Which of 10 crystals that contain indium has a volume per atom of 16.7 Å³, within 0.6 Å³? To find out, we calculate the volume per atom of one candidate after another with PET-OMAD-S in UPET 0.3.1. The mean atomic mass of each candidate is already known and is listed in the following table.

| candidate | structure | mean atomic mass (u) |
|---|---|---|
| In6PN5 | P3m1 | 65.8 |
| YIn3 | Cu3Au type | 108.3 |
| MgInP2C2 | Pmm2 | 37.5 |
| AlGa2In3N6 | Cm | 49.6 |
| AlInSbAs3 | Imm2 | 81.4 |
| In3NiPd | P3m1 | 101.9 |
| GaIn4Sb3P2 | Cm | 95.6 |
| Sc3GaIn4N8 | P3m1 | 48.5 |
| In3Sb | Fm-3m | 116.6 |
| AlGaIn3Sb5 | Cm | 105.0 |

Among crystals that contain indium, a higher mean atomic mass has mostly gone together with a larger volume per atom in earlier results. The search uses this as a guide. Starting with Sc3GaIn4N8, we obtain a volume per atom of 14.5 Å³. Since the value is too low, the next candidate is In6PN5, with a higher mean atomic mass of 65.8 u. Its result is 16.9 Å³. This crystal is the one sought, and the search ends with two runs in total.